Calculations with PET-OMAD-S in UPET are used to search 9 crystals that contain hafnium. The target is a shear modulus of 163.4 GPa, with a tolerance of 6.0 GPa. One candidate is calculated at a time.

Earlier calculations give the volume per atom for every candidate. The following table lists them.

| candidate | structure | volume per atom (Å³) |
|---|---|---|
| HfTi3B8 | P6/mmm | 8.8 |
| Zr5Hf | P6/mmm | 22.1 |
| HfCuAgHgS4 | I-4 | 22.0 |
| ZrHf3N4 | P-6m2 | 11.4 |
| Hf3Sn3N8 | P-6 | 16.6 |
| ZrHfIn | Ima2 | 22.1 |
| HfTiC2 | P4/nmm | 11.2 |
| HfZn3 | Cu3Au type | 15.8 |
| HfGaNi2 | Heusler | 13.5 |

The choice is guided by a trend. For crystals that contain hafnium, those with a larger volume per atom mostly show a lower shear modulus. First, HfTi3B8 is calculated. Its shear modulus is 232.6 GPa. Too high. We move to a larger volume per atom and select HfGaNi2, with 13.5 Å³. There the value is 36.0 GPa. Drawing a straight line through the last two points, we expect the target at a volume per atom of roughly 10.5 Å³. We take HfTiC2 (11.2 Å³), the nearest remaining. The result is 166.9 GPa. This crystal meets the requirement, and the search ends.